Using PBE+D3(BJ) in the unnamed plane-wave code, the mean nearest-neighbour distance was calculated for one candidate at a time, to find which of 12 crystals of space group C2/m reaches 2.8916 Å, within 0.0200 Å. We already know the mean atomic mass for all candidates, as shown below.

| candidate | mean atomic mass (u) |
|---|---|
| PtSnS4 | 73.7 |
| Zr3Se2S4 | 62.2 |
| PtSnTe4 | 137.4 |
| W2SeS3 | 90.5 |
| BiSbTe2Se | 133.0 |
| Sb2Te3 | 125.3 |
| ReMoS4 | 68.4 |
| Y2GeI2 | 100.8 |
| Cr2MoS6 | 43.6 |
| VSnS4 | 49.6 |
| PtSnSe4 | 104.9 |
| Ta3VSe8 | 102.1 |

Earlier results for crystals of space group C2/m show that those with a higher mean atomic mass mostly have a larger mean nearest-neighbour distance. This guides the choice of the next candidate.

The first candidate is ReMoS4, whose mean nearest-neighbour distance comes out at 2.3849 Å.

That is too low, so a crystal with a higher mean atomic mass comes next: BiSbTe2Se, with a mean atomic mass of 133.0 u. It gives 2.9941 Å.

A linear estimate from the last two results points to a mean atomic mass near 122.1 u. The closest remaining candidate is Sb2Te3, at 125.3 u, which yields 2.8905 Å.

The search is finished: this is the crystal that was sought, found after three runs.